We calculate the formation energy of 13 crystals that contain lanthanum one by one with PBEsol in the unnamed code until one lands within 0.100 eV/atom of -3.253 eV/atom. Earlier calculations supply the volume per atom for every candidate. The table collects these values.

| candidate | volume per atom (Å³) |
|---|---|
| LaScAl2O6 (I-42m) | 10.1 |
| LaSO (Cmce) | 18.9 |
| KLaTaFeO6 (P4mm) | 12.2 |
| LaTaO4 (P2_1) | 12.5 |
| La4FeRu3Si4 (I-42m) | 20.4 |
| LaIrP (I4_1md) | 20.1 |
| LaWO4 (Cmmm) | 14.2 |
| LaPtSn (half-Heusler) | 26.1 |
| La3GaO (Pm-3m) | 24.1 |
| Ca3La3Cd2 (R-3m) | 31.3 |
| LaRhSi3 (I4mm) | 17.6 |
| La2CuPd (P4/mmm) | 23.3 |
| LaSc2S4Br (P4/mmm) | 28.6 |

Earlier results show a trend within crystals that contain lanthanum. A larger volume per atom mostly comes with a higher formation energy, which points to the next candidate.

Starting with Ca3La3Cd2, we obtain -0.072 eV/atom. Above target. Next comes KLaTaFeO6, with a smaller volume per atom (12.2 Å³), and the result is -2.563 eV/atom. That is too high, so the next candidate has a smaller volume per atom: LaScAl2O6, at 10.1 Å³. It gives -3.275 eV/atom. That result matches the target within the tolerance, and this crystal is the one the search looks for.